Runs with PBE in GPAW were made to find the strain along [111] under uniaxial stress at which WO3 (ReO3 type) had a mean nearest-neighbour distance of 1.9100 Å, within 0.0004 Å. The workflow allowed runs at -2.4, -1.2, 0, +1.2 and +2.4 % and at no other settings.

The search began at 0 %, which gave 1.9137 Å. Because stretching a crystal usually moves its atoms apart, a result that was too high indicated which side to search next. The workflow ran −1.2 % and obtained 1.9117 Å. The last two runs, joined by a straight line, pointed to about −2.2 %. At −2.4 %, the closest available setting, the result was 1.9099 Å. This was within the tolerance of the target, and the search ended after three runs.